### Search for a target elastic constant C12 among crystals with the cubic perovskite structure

Which of 10 crystals with the cubic perovskite structure has an elastic constant C12 of 138.29 GPa, within 5.00 GPa? The elastic constant C12 is calculated for one candidate at a time with MACE-MPA-0 in MACE 0.3.16.

The volume per atom of each candidate, known from earlier calculations, is listed below.

| candidate | volume per atom (Å³) |
|---|---|
| CsSnBr3 | 40.8 |
| KPbBr3 | 42.7 |
| CdPbO3 | 14.8 |
| ZrSnO3 | 14.7 |
| CsSnCl3 | 35.6 |
| CaNbO3 | 13.2 |
| PbZrO3 | 14.9 |
| TaPbO3 | 13.7 |
| SrRuO3 | 12.6 |
| BaRuO3 | 13.4 |

For crystals with the cubic perovskite structure, earlier results indicate that the elastic constant C12 mostly falls as the volume per atom rises: a larger volume per atom usually means a lower elastic constant C12. This informs the selection.

The first candidate, BaRuO3, gives an elastic constant C12 of 128.33 GPa. Too low, so the search turns to a smaller volume per atom, choosing SrRuO3 (12.6 Å³), which gives 136.47 GPa. It is thus the crystal sought, found after two runs.